This study identifies, by calculation, the pressure required for the mean nearest-neighbour distance of RbBr (rock salt) to equal 3.2498 Å within 0.0070 Å. All runs use MACE-MPA-0+D3(BJ) as implemented in MACE. The search is restricted to the discrete settings 0, 1, 2, 3 and 4 GPa.

An initial run at 0 GPa yields 3.4318 Å. The result to date is too high. It is established that pressure usually brings the atoms closer together, so the search continues with 1 GPa, for which a value of 3.3535 Å is obtained. A straight line through the last two runs reaches the target at approximately 2.3 GPa. The nearest available setting, 2 GPa, gives 3.3030 Å. The last two runs, joined by a straight line, indicate a setting of about 3.1 GPa. The nearest available choice is 3 GPa, returning 3.2628 Å. Although the last step approached the target, it fell short, so a run further on, at 4 GPa, is made. This yields 3.2273 Å. The target of 3.2498 Å lies between the results for the adjacent settings 3 GPa and 4 GPa, yet neither falls within the tolerance. The closer of the two is 3 GPa, at 3.2628 Å, and linear interpolation places the target at approximately 3.4 GPa.